We search 11 films with (311) faces for one with a work function of 4.38 eV, within 0.04 eV, computing candidates one by one with PBEsol in VASP. The table below lists the mean nearest-neighbour distance for each candidate, as known from earlier calculations.

\begin{tabular}{lrrr}
\hline
candidate & crystal structure & film & mean nearest-neighbour distance (Å) \\
\hline
NiCu2(311) & fluorite & 11.4 Å & 2.3101 \\
Ti2Al7(311) & – & 11 Å, Ti at the surface & 2.7072 \\
Al2Pd(311) & antifluorite & 7.1 Å & 2.4804 \\
Ni(311) & fcc & 11.5 Å & 2.4013 \\
Au2Ge3Sn(311) & – & 8 Å, Sn at the surface & 2.6132 \\
Ag2Au5(311) & – & 9 Å, Ag at the surface & 2.8041 \\
AlAu2Ge3(311) & – & 8 Å, Al at the surface & 2.5817 \\
La(311) & fcc & 10.8 Å & 3.5055 \\
Al(311) & – & 11 Å, Al at the surface & 2.8117 \\
Al2Au5(311) & – & 9 Å, Al at the surface & 2.5954 \\
InAu2Ge3(311) & – & 8 Å, In at the surface & 2.6013 \\
\hline
\end{tabular}

For films with (311) faces, earlier results mostly pair a larger mean nearest-neighbour distance with a smaller work function. Candidates are picked with this in mind.

First up is Ni(311): 4.81 eV.

Above target, so we choose a larger mean nearest-neighbour distance. Ti2Al7(311) (2.7072 Å) gives 3.65 eV.

A straight line through the last two results puts the target at a mean nearest-neighbour distance of about 2.5147 Å. Of the candidates left, Al2Pd(311) comes nearest with 2.4804 Å, and it gives 4.48 eV.

A linear estimate based on the last two results gives a mean nearest-neighbour distance of about 2.5077 Å. Of the remaining crystals, AlAu2Ge3(311) is closest at 2.5817 Å, and its result is 4.41 eV.

Here the search ends, since this is the crystal that was looked for.